### Choice of biaxial strain in the (110) plane to reach a specified volume per atom for Ba2ZrPbO6 (P4/mmm)

The question addressed here is which biaxial strain in the (110) plane gives Ba2ZrPbO6 (P4/mmm) a volume per atom of 15.576 Å³, to within 0.020 Å³. Runs are carried out with vdW-DF-C09 in SIESTA. It should be borne in mind that the workflow permits runs at -1, -0.5, 0, +0.5 and +1 % alone.

The first run, at +0.5 %, gives 15.469 Å³.

It is known that stretching a crystal usually gives it more volume. With the present value too low, the search therefore moves to +1 %, which returns 15.585 Å³.

This falls within tolerance, so the search is complete after two runs.

An interpolation between runs places the exact value of 15.576 Å³ at around +0.961 %.